Which of 14 elemental crystals has a minimum optical phonon frequency of 68.57 cm⁻¹, within 6.00 cm⁻¹? We calculated the minimum optical phonon frequency with PET-OMAD-S in UPET, one candidate at a time.

The table below lists the mean nearest-neighbour distance of each candidate from earlier calculations.

```
candidate  structure  mean nearest-neighbour distance (Å)
Os               hcp                                2.668
Ga              Cmce                                2.483
Ba               hcp                                4.352
Pd               hcp                                2.719
Zr               hcp                                3.148
Ru               hcp                                2.630
Bi          I4_1/amd                                3.225
Te            P3_221                                2.944
Ir              R-3m                                2.699
Cs               hcp                                5.464
S             P3_221                                2.076
Ta               hcp                                2.922
Na               hcp                                3.717
Ge              Ia-3                                2.451
```

Among elemental crystals, a larger mean nearest-neighbour distance mostly goes with a lower minimum optical phonon frequency, according to earlier results. This trend guided the search.

For Pd, the first candidate, the minimum optical phonon frequency is 76.04 cm⁻¹. The result exceeds the target. Ta, with its larger mean nearest-neighbour distance of 2.922 Å, gives 92.92 cm⁻¹. For Ta, the value went the wrong way. The mean nearest-neighbour distance alone does not decide the result. To lower the result, we chose Bi, whose mean nearest-neighbour distance is larger (3.225 Å). This gives 29.44 cm⁻¹. A straight line through the last two results puts the target at a mean nearest-neighbour distance of about 3.038 Å. Of the remaining candidates, Te comes nearest (2.944 Å). It gives 81.11 cm⁻¹. A linear estimate places the target near a mean nearest-neighbour distance of 3.012 Å. The closest remaining candidate is Zr, with 3.148 Å, which gives 66.16 cm⁻¹. This crystal meets the target of 68.57 cm⁻¹, and the search ends.